**A wanted Debye temperature for SiGe (zinc blende) by adjusting the share of Ge replaced by C**

The aim is the share of Ge replaced by C at which SiGe (zinc blende) has a Debye temperature of 491.0 K, to within 20.0 K. Calculations use PBEsol in GPAW 26.7.0. Only the settings 0, 25, 75 and 100 % are available for calculation, and no values in between can be run.

A first run at 75 % yields 759.8 K.

That lies above the target. To find the direction, a second run is made at 25 %, and it gives 504.0 K.

That result is within the tolerance, and the search stops after two runs.